The task is to find the strain along [110] under uniaxial stress at which the band gap of RuSi (P2_13) reaches 0.23 eV, within 0.01 eV. This is determined by calculations with r2SCAN in the unnamed plane-wave code. Permitted settings for the runs: 0, +0.8, +1.6 and +2.4 %.

The first run, at +2.4 %, gives 0.20 eV. Starting from an end setting gave a result that is too low. The search therefore proceeds in the one direction left open, to +0.8 %, where the result is 0.26 eV. A straight line through the last two runs reaches the target at about +1.60 %. The nearest available setting is +1.6 %, which gives 0.23 eV. This meets the target of 0.23 eV within the tolerance, and the search stops here.